This part of the work searches over biaxial strain in the (001) plane for Ca2ZnN2 (I4/mmm) until its isotopically pure lattice thermal conductivity at 300 K matches 7.9 W/(m K) to within 0.2 W/(m K), using PET-MAD-S 1.6 calculations in UPET 0.3.1. Runs are only possible at -0.8, 0, +0.8 and +1.6 %.

Starting from +0.8 %, we get 9.2 W/(m K).
Too high so far. To see which way the value moves, we ran a second point at 0 % and got 10.5 W/(m K).
From the last two points, a straight line hits the target at roughly +1.60 %. The closest setting on offer is +1.6 %, with a result of 7.9 W/(m K).
This is close enough to the target of 7.9 W/(m K), and we stop after three runs.